# Crystals that contain zinc: screening for a given effective electron mass

I looked for a crystal among 10 crystals that contain zinc with an effective electron mass of 0.367 mₑ, give or take 0.010 mₑ. Each candidate was calculated in turn with PBEsol in VASP.

From earlier calculations I have the minimum direct gap for every candidate:

| candidate | structure | minimum direct gap (eV) |
|---|---|---|
| V2ZnO6 | C2 | 2.519 |
| Zn4Cd3Se3S4 | R3m | 0.679 |
| Rb3ZnCl5 | I4/mcm | 4.286 |
| Mg3ZnSn2O8 | R-3m | 1.221 |
| ZnIn2SnO6 | R3 | 1.209 |
| ZnBeCdTe3 | P3m1 | 1.154 |
| Zn5Te4Se | I-4 | 1.184 |
| MgZn3SeS3 | R3m | 1.585 |
| Zn3Cd3Te5S | Cm | 0.596 |
| Mg3ZnSe4 | Cmmm | 0.643 |

In earlier results for crystals that contain zinc, the effective electron mass is mostly larger when the minimum direct gap is larger. This trend guides the choice.

For Zn3Cd3Te5S, the first one I calculated, the effective electron mass is 0.079 mₑ. To bring the value up I chose ZnBeCdTe3, with a larger minimum direct gap (1.154 eV). It gives 0.108 mₑ. That is too low, so next is a crystal with a larger minimum direct gap: MgZn3SeS3, with 1.585 eV. It gives 0.163 mₑ. Since the result is below the target, I picked V2ZnO6, with a larger minimum direct gap of 2.519 eV. Its result is 3.354 mₑ. After four runs, the search ends without a match. Going by the results so far and the rule I used to pick candidates, the crystal I am after should have a minimum direct gap between 1.585 eV and 2.519 eV, but none of the untried candidates falls in that range. The closest I got was MgZn3SeS3, at 0.163 mₑ.